We searched among 14 crystals that contain oxygen for one with a volume per atom of 12.43 Å³, within 0.20 Å³, calculating the volume per atom of one candidate at a time with PBE+U in VASP 6.6.1.

Before any runs were made, the mean atomic mass of every candidate was available, and the table listed it.

| candidate | mean atomic mass (u) |
|---|---|
| MgNi4Cu3O8 (R-3m) | 36 |
| ZnFe6O8 (Fm-3m) | 35 |
| BaNb2Cr2O9 (Cmc2_1) | 41 |
| LiCrRhO4 (Imma) | 32 |
| CoAg5Si2O8 (C2) | 49 |
| MnNi3GeO7 (P6_3) | 35 |
| HoMnBO4 (Pmc2_1) | 42 |
| MnAu2O3 (Pmmn) | 83 |
| FeCuSiO4 (Pnma) | 30 |
| Cs3K3MnO4 (P6_3mc) | 58 |
| Mn2PbSb3O8 (Ama2) | 58 |
| Ca6Y2Cr4O15 (C2) | 32 |
| CoGe2PbO7 (Cmcm) | 48 |
| VTlSi2O6 (C2/c) | 41 |

Among crystals that contain oxygen, earlier results showed that the volume per atom was mostly larger where the mean atomic mass was higher. The search followed this trend.

The search started with MnNi3GeO7. Its volume per atom was 10.71 Å³. Since the value was below the target, the search moved to a higher mean atomic mass with HoMnBO4, at 42 u, which gave 12.25 Å³. This crystal met the target within the tolerance, and the search ended after two runs.